Among 8 copper interstitials in crystals that contain sulfur, one with a defect formation energy of 1.454 eV is wanted, to within 0.030 eV. The defect formation energy is obtained for each candidate in turn with PET-MAD-S 1.6, using UPET. The table below gives the maximum shift of a host atom of each candidate, taken from earlier calculations.

| candidate | crystal structure | defect | max. shift of a host atom (Å) |
|---|---|---|---|
| CuAsS | Pnma | Cu interstitial, cell of 25 atoms | 0.1 |
| YTlS2 | R-3m | Cu interstitial, cell of 29 atoms | 0.6 |
| Cd4SeS3 | P3m1 | Cu interstitial, cell of 33 atoms | 0.1 |
| Zn2CdSeS2 | I-4m2 | Cu interstitial, cell of 31 atoms | 0.1 |
| MgZn2S3 | I-4m2 | Cu interstitial, cell of 31 atoms | 0.1 |
| Mg5TeS4 | R-3m | Cu interstitial, cell of 31 atoms | 0.2 |
| InBiS3 | P2_1/m | Cu interstitial, cell of 31 atoms | 0.4 |
| In2S3 | R-3c | Cu interstitial, cell of 31 atoms | 0.3 |

The choice is guided by earlier results for copper interstitials in crystals that contain sulfur: within that group, those with a larger maximum shift of a host atom mostly show a lower defect formation energy.

The first calculation, for the Cu interstitial in MgZn2S3, yields 1.785 eV.

Too high, so the search moves to a larger maximum shift of a host atom. The Cu interstitial in Mg5TeS4, at 0.2 Å, yields 1.467 eV.

The crystal sought has therefore been found, after two runs.